Which of 12 crystals that contain hafnium reaches a mean nearest-neighbour distance of 2.218 Å, within 0.030 Å? To answer this, I computed the mean nearest-neighbour distance of one candidate at a time with PBE in VASP. The table below gives the known mean atomic mass of every candidate.

| candidate | mean atomic mass (u) |
|---|---|
| Hf3WSi4 (Pmm2) | 103.96 |
| HfPb3F10 (Pmmm) | 70.72 |
| Sr2HfTiO6 (P4/mcc) | 49.76 |
| ZrHfTaN3 (P-3m1) | 82.11 |
| RbYHf2O6 (P4/mmm) | 62.73 |
| Hf2TiMoSi4 (Pm) | 76.64 |
| HfGeO4 (P6_3mc) | 52.52 |
| HfTiC (Cmmm) | 79.46 |
| HfTi2VSi4 (Pmmm) | 54.69 |
| HfTiTe4 (P-4m2) | 122.79 |
| HfVMoC2 (R3m) | 69.88 |
| HfSi2PbO8 (Cmm2) | 47.49 |

I chose candidates using a trend seen in earlier results for crystals that contain hafnium: those with a higher mean atomic mass mostly also have a larger mean nearest-neighbour distance. The first candidate was HfSi2PbO8, for which I obtained a mean nearest-neighbour distance of 1.854 Å. Since the result is below the target, the next candidate was HfPb3F10, with a higher mean atomic mass of 70.72 u. This gave 2.349 Å. Drawing a straight line through the two most recent points, I expect the target at a mean atomic mass of roughly 64.57 u. I therefore calculated RbYHf2O6, whose mean atomic mass of 62.73 u is the closest left, and obtained 2.206 Å. With this result inside the tolerance, I identified this crystal as the one sought.